We look for the biaxial strain in the (001) plane that brings the volume per atom of Li2MnCl4 (I4/mmm) to 20.050 Å³ within 0.050 Å³, calculating with PBE in VASP. The possible settings for a run are limited to -1.5, 0, +1.5 and +3 %, so the answer has to be found among these values.

At 0 %, the starting point, the calculation gives 19.755 Å³. The value so far is too low. Since stretching a crystal usually gives it more volume, the next run moves to +1.5 %, which gives 20.071 Å³. The deviation from the target is now within the tolerance. The search therefore ends after two runs. An exact value of 20.050 Å³ would, by interpolation, lie at about +1.40 %.